Adjustment of the net spin moment per atom of NiCu (C2/m) by variation of the thickness of a film with (001) faces

This page records a search for the thickness of a film with (001) faces that gives NiCu (C2/m) a net spin moment per atom of 0.236 μB, within 0.004 μB. All runs were made with r2SCAN in VASP. Prior to these calculations, the structures were relaxed with PBEsol. The runs are restricted to 3.8, 7.7, 11.5 and 15.4 Å.

First, 15.4 Å is tried. This gives 0.216 μB. Too low a value was returned by the first run, made at an extreme setting. This left settings on a single side, of which 7.7 Å was taken next. It gave 0.233 μB. With this, the target of 0.236 μB is met within the tolerance, and the search is ended.